At which pressure would the lattice parameter a of KYS2 (R-3m) come to 3.9731 Å, within 0.0040 Å? We answered this with PBE runs in GPAW. The search was limited to the settings for which runs were possible, namely 0, 1, 2 and 3 GPa.

The first run, at 2 GPa, gave 3.9958 Å. 3 GPa came next and gave 3.9738 Å. It was chosen because the value had been too high and pressure usually shortens the lattice parameters. It was within the tolerance, so the search stopped there.